# On the choice of biaxial strain in the (111) plane for a given density of TiC (rock salt)

The question addressed is which biaxial strain in the (111) plane brings the density of TiC (rock salt) to 4.747 g/cm³, within 0.010 g/cm³. Answers are obtained from PET-OMat-S calculations carried out in UPET. Within this study, a crystal can be evaluated at 0, +1, +2 and +3 % only.

The initial setting is +1 %. This gives 4.809 g/cm³. The result up to this point is too high. Given that stretching a crystal usually lowers its density, the setting +3 % is examined next. It gives 4.678 g/cm³. A linear estimate from the last two runs places the target near +1.9 %. The closest setting available is +2 %, which yields 4.743 g/cm³. This is within the tolerance around the target, and no further runs are needed. The search required three runs in total.